### Screening of films that contain copper by surface energy

A crystal with a surface energy of 1.25 J/m², to within 0.05 J/m², is to be found among 14 films that contain copper. Each candidate is calculated in turn with EAM in LAMMPS.

Values of the mean nearest-neighbour distance from earlier calculations are given below for all candidates.

```json
[
  {"candidate": "Al2CuAg2(001)", "crystal structure": "C2/m", "film": "4.6 Å", "mean nearest-neighbour distance (Å)": 2.716},
  {"candidate": "Ni2Cu(100)", "crystal structure": "I4/mmm", "film": "6.2 Å", "mean nearest-neighbour distance (Å)": 2.489},
  {"candidate": "AlCu(11-20)", "crystal structure": "WC type", "film": "6.9 Å", "mean nearest-neighbour distance (Å)": 2.542},
  {"candidate": "Co2NiCu2(001)", "crystal structure": "Immm", "film": "18.6 Å", "mean nearest-neighbour distance (Å)": 2.495},
  {"candidate": "CoCu3Ag(010)", "crystal structure": "Imm2", "film": "7.3 Å", "mean nearest-neighbour distance (Å)": 2.536},
  {"candidate": "CuPt(10-10)", "crystal structure": "R-3m", "film": "6.2 Å", "mean nearest-neighbour distance (Å)": 2.536},
  {"candidate": "Cu2Ag(11-20)", "crystal structure": "P-3m1", "film": "4.0 Å", "mean nearest-neighbour distance (Å)": 2.532},
  {"candidate": "CoCu(11-20)", "crystal structure": "WC type", "film": "7.5 Å", "mean nearest-neighbour distance (Å)": 2.472},
  {"candidate": "TiCu2Mo(100)", "crystal structure": "Pmn2_1", "film": "6.6 Å", "mean nearest-neighbour distance (Å)": 2.605},
  {"candidate": "AlCu3(010)", "crystal structure": "P2_1/m", "film": "4.0 Å", "mean nearest-neighbour distance (Å)": 2.510},
  {"candidate": "Al2Cu(010)", "crystal structure": "Cmcm", "film": "11.7 Å", "mean nearest-neighbour distance (Å)": 2.630},
  {"candidate": "NiCu6(100)", "crystal structure": "C2/m", "film": "8.4 Å", "mean nearest-neighbour distance (Å)": 2.520},
  {"candidate": "Zr2Cu(110)", "crystal structure": "I4/mmm", "film": "4.5 Å", "mean nearest-neighbour distance (Å)": 2.742},
  {"candidate": "CoCu5Pt(010)", "crystal structure": "Cm", "film": "5.2 Å", "mean nearest-neighbour distance (Å)": 2.490}
]
```

A trend known from earlier results for films that contain copper was used: a larger mean nearest-neighbour distance mostly goes with a lower surface energy.

AlCu3(010) is calculated first. A surface energy of 1.52 J/m² is obtained.

The last value lies above the target. Moving to a larger mean nearest-neighbour distance, AlCu(11-20) (2.542 Å) is calculated, and 1.43 J/m² is obtained.

A straight line through the last two results puts the target at a mean nearest-neighbour distance of about 2.606 Å. Of the remaining candidates, TiCu2Mo(100) comes closest with 2.605 Å, and it gives 1.41 J/m².

A crystal with a larger mean nearest-neighbour distance is required, as the last value is too high. Al2Cu(010), whose mean nearest-neighbour distance is 2.630 Å, yields 1.34 J/m².

With the result too high, Al2CuAg2(001) is taken next, as its mean nearest-neighbour distance of 2.716 Å is larger. It gives 1.24 J/m².

Al2CuAg2(001) gives 1.24 J/m² and thus meets the target of 1.25 J/m², after five runs in total.